Target: a bulk modulus of 171.1 GPa, within 10.0 GPa, among 10 crystals of two elements. Calculations run one candidate at a time, with PBEsol in Quantum ESPRESSO. Volume per atom of each candidate, from earlier calculations:

| candidate | structure | volume per atom (Å³) |
|---|---|---|
| CaSi2 | I4_1/amd | 19.965 |
| PtW | Pmma | 15.036 |
| Na3Bi | Fm-3m | 27.355 |
| B4C3 | R-3m | 6.274 |
| Sr2Hg | I4/mmm | 36.913 |
| VRu | CsCl type | 13.093 |
| TaAu | P4/mmm | 16.936 |
| La2Se3 | P-3m1 | 28.866 |
| SrIr2 | cubic Laves | 18.580 |
| LiF | wurtzite | 9.978 |

The choice follows earlier results for crystals of two elements: those with a larger volume per atom mostly have a lower bulk modulus. First candidate: Na3Bi, with a bulk modulus of 20.6 GPa. That is below the target, so the next candidate should have a smaller volume per atom: PtW, whose volume per atom is 15.036 Å³. It gives 331.6 GPa. A linear estimate from the last two results points to a volume per atom near 21.394 Å³. The closest remaining candidate is CaSi2, at 19.965 Å³, which gives 65.5 GPa. Following a straight line through the last two results, a volume per atom of about 18.009 Å³ should fit. SrIr2, with 18.580 Å³, is the nearest remaining and gives 166.8 GPa. The search ends here, with this crystal as the answer.